Task: determine the biaxial strain in the (001) plane for which the volume per atom of Si3Ge3N8 (Pm) equals 11.234 Å³ to within 0.020 Å³, using PET-MAD-S 1.6+D3(BJ) calculations in UPET. Only -3, -2, -1 and 0 % may be used as settings for the runs.

At -2 % the result is 10.951 Å³. At present the value is too low. It is known that stretching a crystal usually gives it more volume, so the search moves to -1 %. This gives 11.090 Å³.

A straight line through the last two runs reaches the target at about 0.0 %. The nearest available setting is 0 %, which gives 11.228 Å³. That is close enough to the target, so we stop here.